## The mean nearest-neighbour distance of InSb (wurtzite) as a function of strain along [1-100] under uniaxial stress

The question is this. At which strain along [1-100] under uniaxial stress does the mean nearest-neighbour distance of InSb (wurtzite) reach 2.8617 Å, within 0.0006 Å? We answer it with calculations using PBE in GPAW 26.7.0. The available settings are limited to -0.8, 0, +0.8 and +1.6 %. Other settings cannot be computed.

At 0 %, the starting point, the value comes out as 2.8592 Å. Here the result is too low. Since stretching a crystal usually moves its atoms apart, we can tell where to look rather than guess. The next run uses +0.8 %, and it yields 2.8618 Å. The result lies within the tolerance, so no further runs are needed. If we interpolate between the runs, 2.8617 Å is reached exactly at roughly +0.769 %.